This section finds, by PBE calculations in Quantum ESPRESSO, the thickness of a film with (11-20) faces at which the work function of NbN (WC type) comes within 0.009 eV of 4.059 eV. Calculations are available only at 4.4, 5.9, 7.4 and 8.9 Å.

At 7.4 Å, the calculation yields 4.039 eV. The value falls short of the target. One run does not show which way to go, so the next is at 4.4 Å, giving 3.807 eV. Since the result moved away from the target, the search turns to the other side, 8.9 Å, giving 4.062 eV. This meets the target within the tolerance. No further runs were made.